Runs at different values of the pressure were performed with HSE06@PBE in GPAW in order to bring the minimum direct gap of ZrCdBr2O2 (P4mm) to 2.87 eV, within 0.01 eV. The structures used here were obtained from a previous relaxation with PBE+D3(BJ). The set of settings for which runs are possible is limited to 0, 1, 2 and 4 GPa.

At 0 GPa, a value of 2.98 eV is obtained. Since the value at the extreme setting used first was too high, the search was continued on the only remaining side, with 2 GPa. A value of 2.91 eV was obtained. A linear estimate from the last two runs places the target at about 3.1 GPa. The calculation is therefore performed at 4 GPa, the closest available setting, and yields 2.87 eV. The result therefore agrees with the target of 2.87 eV within the tolerance, so no further runs were made. In total, three runs were required.